Target: a density of 5.406 g/cm³, within 0.040 g/cm³, among 10 crystals that contain zinc. Each candidate is calculated in turn with HSEsol in VASP.

The mean atomic mass of every candidate is already known and is listed below.

```
candidate,structure,mean atomic mass (u)
ZnCdTe2,Pmc2_1,108.2
ZnBeS2,Pmc2_1,34.6
Zn3HgSe4,P-4m2,89.1
MgZnCd2Te4,Pm,103.1
Zn3CdSe4,P-4m2,78.1
ZnHgSeS,P3m1,94.3
Zn2GeSnAs4,I-4,77.7
ZnBeTe2,Pmc2_1,82.4
ZnSnAs2,I-42d,83.5
ZnGeAs2,I-42d,72.0
```

Among crystals that contain zinc, a higher mean atomic mass has mostly gone with a higher density in earlier results, and the search uses this as a guide. A first calculation for ZnSnAs2 returns 5.629 g/cm³. The value is above target. A lower mean atomic mass should help, so Zn3CdSe4 (mean atomic mass 78.1 u) was run next and gives 5.487 g/cm³. A straight line through the last two results puts the target at a mean atomic mass of about 75.0 u. Of the remaining candidates, Zn2GeSnAs4 comes nearest (77.7 u), and it gives 5.524 g/cm³. The result for Zn2GeSnAs4 moved away from the target, against the rule of thumb, so mean atomic mass is not all that counts. The search continues. With the result too high, the search moves to ZnGeAs2, whose mean atomic mass is 72.0 u, a lower value. It yields 5.415 g/cm³. Target of 5.406 g/cm³ met. This crystal is the one the search was after.